Which biaxial strain in the (100) plane gives PbZrO3 (P4mm) the desired volume per atom

Target: a volume per atom of 14.797 Å³ for PbZrO3 (P4mm), within 0.030 Å³. Setting: biaxial strain in the (100) plane. Method: PBEsol in GPAW 26.7.0. Calculations are available only at 0, +1.2, +2.4 and +3.6 %.

We start at 0 %. This gives 14.329 Å³. Because stretching a crystal usually gives it more volume, a result that is too low points to +1.2 %. That setting gives 14.556 Å³. Drawing a straight line through the last two results points to about +2.5 %. At the nearest setting, +2.4 %, the result is 14.783 Å³. It matches the target of 14.797 Å³ within the tolerance. No further runs are needed.